### Searching crystals that contain selenium for a chosen minimum direct gap

Among 12 crystals that contain selenium, we search for one with a minimum direct gap of 1.328 eV, within 0.070 eV, calculating each candidate in turn with r2SCAN in VASP. The following table collects the formation energy of each candidate, as known from earlier calculations.

| candidate | structure | formation energy (eV/atom) |
|---|---|---|
| Mg5TeSe4 | I-4m2 | -1.375 |
| Pb6Te5Se | P-3m1 | -0.535 |
| Sr2HfSe4 | I4/mmm | -1.885 |
| Bi4TeSeO4 | Cmmm | -1.015 |
| GaAgHg2Se3S | Cm | -0.392 |
| GaInCdSe4 | P222 | -0.727 |
| Pb4TeSe3 | Cmmm | -0.626 |
| ZnCu2GeSe4 | I-4 | -0.443 |
| SnPb2Se3 | P-3m1 | -0.588 |
| GaInCuAgSe4 | I-4 | -0.551 |
| LuScAl2Se6 | P2_1/c | -1.341 |
| K6ZnSe4 | P6_3mc | -1.281 |

Earlier data on crystals that contain selenium suggest that the formation energy and the minimum direct gap move apart: a higher formation energy mostly comes with a smaller minimum direct gap. The choice of candidates follows this.

The search starts with Pb4TeSe3. Its minimum direct gap is 0.546 eV.

Too low. We turn to Bi4TeSeO4, whose formation energy is lower at -1.015 eV/atom, and obtain 1.311 eV.

That matches the target of 1.328 eV, and the search ends after two runs.